### Finding the thickness of a film with (110) faces that gives HgSe (zinc blende) a target band gap

Target: a band gap of 0.627 eV ± 0.030 eV for HgSe (zinc blende). The setting varied is thickness of a film with (110) faces, and each run is a PBE+D3(BJ) calculation in GPAW. The crystal structures had been relaxed beforehand with PBE, not with the method used for these calculations. The available settings are limited to 4.4, 6.6, 8.9 and 11.1 Å.

Starting at 4.4 Å, the value obtained is 1.147 eV.

The first run used a setting at one end of the available range, and its value was too high. Only settings on one side therefore remain, and the next is 8.9 Å, which gives 0.629 eV. That lies close enough to 0.627 eV, and the search stops after two runs.